The task is to find the biaxial strain in the (001) plane at which Si3C5 (P-43m) has a mean nearest-neighbour distance of 1.7324 Å, allowing a deviation of 0.0010 Å. To do so, we perform calculations with PBE in GPAW. Only the settings -2.25, -1.5, -0.75 and 0 % are available for the calculations.

Our starting point is 0 %, which gives 1.7458 Å. Our result is too high, and we use what is known to decide the next step. As stretching a crystal usually moves its atoms apart, the appropriate setting is -0.75 %. With it we obtain 1.7390 Å. A straight line through the last two results reaches the target at about -1.48 %. The nearest available setting is -1.5 %, which gives 1.7323 Å. The result meets the target of 1.7324 Å within the tolerance, and no further runs are needed.